For BeO (wurtzite), the distance to the site's neighbours depends on the share of O replaced by P. This search finds the share of O replaced by P that gives a distance to the site's neighbours of 1.9901 Å, within 0.0060 Å. The calculations are done with r2SCAN in the unnamed plane-wave code. Only the settings 0, 2.78, 4.17 and 6.25 % are available for runs.

At 6.25 %, the first run gives 2.0006 Å. An extreme setting was used first. Its result is too high. This leaves the settings on one side only. The workflow selects 2.78 % from them and obtains 1.9715 Å. The last two results define a straight line. This line meets the target at about 5.0 %. The next run uses the nearest setting, 4.17 %, and gives 1.9866 Å. This meets the tolerance. The workflow ends the search.

The runs described above are listed below in chronological order.

| share replaced (%) | mean distance to neighbours (Å) |
|---|---|
| 6.25 | 2.0006 |
| 2.78 | 1.9715 |
| 4.17 | 1.9866 |